## Crystals of three elements with a desired band gap

PBE calculations in CP2K, one candidate at a time, are used to find which of 10 crystals of three elements reaches a band gap of 0.68 eV within 0.10 eV. Structures were relaxed beforehand with PBEsol.

Known values of mean atomic mass for all candidates are given below.

```
candidate         structure  mean atomic mass (u)
Ga3FeO6                  R3                    36
La4Ti3O12               R-3                    47
HfVN2                 P-6m2                    64
LiVF4                I4_1/a                    22
ZrHf3S8                Pmm2                    74
VNiAu                  Imm2                   102
NaRhO2                 R-3m                    39
YAlO3      cubic perovskite                    33
KTa3O8                 Pmmn                    59
Al2CuAg               P-6m2                    56
```

Earlier results for crystals of three elements show that a higher mean atomic mass mostly goes with a smaller band gap, which guides the choice.

La4Ti3O12 is tried first, with a band gap of 2.98 eV.

To lower the result, the next candidate has a higher mean atomic mass: VNiAu at 102 u, yielding 0.00 eV.

To raise the result, the next candidate has a lower mean atomic mass: ZrHf3S8 at 74 u, yielding 0.72 eV.

This crystal fulfils the requirement, and the search is complete after three runs.